We want to find the biaxial strain in the (001) plane at which the minimum direct gap of Cu2HgGeS4 (I-42m) comes to 0.83 eV, to within 0.01 eV, and use HSE03 calculations in the unnamed plane-wave code for this purpose. The geometries entering these calculations come from an earlier relaxation with r2SCAN. We cannot choose the setting freely, because runs are possible only at 0, +0.75, +1.5 and +2.25 %.

We start at 0 % and obtain 0.91 eV. Since the first run, made at the end of the range, gave a value that was too high, every setting that could lower it lies on the same side. We take +1.5 % next and find 0.77 eV.

The linear estimate from the last two runs is about +0.86 %. The nearest available setting is +0.75 %, and there the value is 0.84 eV. This result is close enough to the target of 0.83 eV, and the search stops after three runs.